**Selecting a crystal from crystals that contain titanium by its formation energy**

The question is which of 16 crystals that contain titanium has a formation energy within 0.10 eV/atom of -0.80 eV/atom. Calculations with PBEsol in GPAW 26.7.0 are made for one candidate after another. Earlier calculations give the mean nearest-neighbour distance of every candidate. These values are collected in the table below.

```
candidate            mean nearest-neighbour distance (Å)
Ti2RuMo (P4/mmm)                                  2.6627
HfTi2 (P-6m2)                                     2.7569
HfTiBC (Pmc2_1)                                   2.0220
Ti5TaC6 (C2/m)                                    2.1505
TiNi2MoSi2 (Pmc2_1)                               2.3619
ZrTi2WSi4 (Pmmm)                                  2.5809
BaTiCO (P3m1)                                     2.0725
CaSc2TiO6 (Imm2)                                  1.9617
TiSnO3 (R-3)                                      1.9642
CaTi2SnO6 (Fm-3m)                                 2.0995
Ti7C2N5 (C2/m)                                    2.1028
Ti5Nb (Pmm2)                                      2.6777
TiWGe (P-62m)                                     2.5866
TiMoB4 (Pmmm)                                     1.9492
TiAl2W (I4/mmm)                                   2.7334
TiVO3 (R3c)                                       1.9668
```

Earlier results for crystals that contain titanium point to a relation between mean nearest-neighbour distance and formation energy. A larger mean nearest-neighbour distance mostly comes with a higher formation energy. The search is guided by this relation.

1. The first calculation is for TiAl2W. It yields a formation energy of -0.22 eV/atom.
2. Since the result lies above the target, a crystal with a smaller mean nearest-neighbour distance is taken next: ZrTi2WSi4, at 2.5809 Å, which gives -0.42 eV/atom.
3. A straight line through the last two results puts the target at a mean nearest-neighbour distance of about 2.2912 Å. Of the crystals left, TiNi2MoSi2 comes nearest (2.3619 Å) and gives -0.75 eV/atom.

With this result, the target of -0.80 eV/atom is met within the tolerance. The crystal sought has thus been found.